In this exercise, the share of As replaced by P is varied until the mean nearest-neighbour distance of Zn2Sn2SbAs3 (C2) lies within 0.0030 Å of 2.4442 Å. The mean nearest-neighbour distance is calculated with PBEsol in VASP. Runs can only be set up at the following settings: 0, 33.3, 66.7, 83.3 and 100 %.

The search begins at 0 %, which gives 2.5167 Å.

Since the starting setting was an extreme one and its result came out too high, the search can only move in one direction. Trying 66.7 % gives 2.4455 Å.

Since this is within the tolerance, no further runs are needed. In total the search took two runs.